For NbMo3C2N2 (P3m1), I searched for the biaxial strain in the (0001) plane that sets its mean nearest-neighbour distance to 2.1844 Å, within 0.0020 Å, using r2SCAN+D3(BJ) in the unnamed code. I could only run the calculations at 0, +1.2, +2.4 and +3.6 %, so the answer has to come from those settings.

I started at 0 % and got 2.1625 Å. So far the value was too low. It is well established that stretching a crystal usually moves its atoms apart, so the next setting to try was +1.2 %, and it gave 2.1741 Å. By a straight line through the last two points, the target should lie around +2.3 %. At +2.4 %, the nearest setting, the result is 2.1858 Å. This falls within the tolerance, and I stopped there.